We looked for the pressure at which PbSe (rock salt) has a minimum direct gap of 0.524 eV, to within 0.008 eV, using HSE06@PBE in GPAW. We did not relax the structures again. They had been relaxed earlier with PBEsol. Runs were only possible at 0, 0.5, 1 and 1.5 GPa.

We started at 0 GPa, which gave 0.542 eV.
After the first run at the end of the range gave too high a value, the only settings left were on one side of it. We ran 0.5 GPa next. The result was 0.504 eV.
Neither 0 GPa nor 0.5 GPa gave a result within the tolerance, although 0.524 eV lay between their results and no setting exists between them. The nearer one was 0 GPa, at 0.542 eV. Interpolating linearly gave roughly 0.24 GPa for the target.